The target is a minimum direct gap of 4.583 eV for Ga2O3 (R-3c), within 0.010 eV. We calculate with HSE06@PBE in GPAW to locate the thickness of a film with (0001) faces that gives it. Before these calculations, we relax the crystal structures with PBEsol. Runs are available at 6.7, 9, 11.2 and 13.4 Å and at no other setting.

Our first run uses 6.7 Å and returns 4.938 eV. The opening run at the edge of the range returns a value above the target. That leaves settings on one side only, and 11.2 Å comes next, with a result of 4.580 eV. The value is close enough to the target, so the search concludes after two runs.